At which biaxial strain in the (0001) plane does the density of La2O3 (P-3m1) come to 6.721 g/cm³, within 0.006 g/cm³? Calculations with PET-OMat-S+D3(BJ), carried out in UPET, are used to answer this. Only the settings -2.4, -1.6, -0.8 and 0 % are available for the runs.

The first run, at -1.6 %, gives 6.755 g/cm³.
The current value is too high. It is known that stretching a crystal usually lowers its density, so the search continues with -0.8 %, which yields 6.719 g/cm³.
This lies within the tolerance of the target value, and no further runs are needed.
If interpolated between the runs, the setting for exactly 6.721 g/cm³ is about -0.844 %.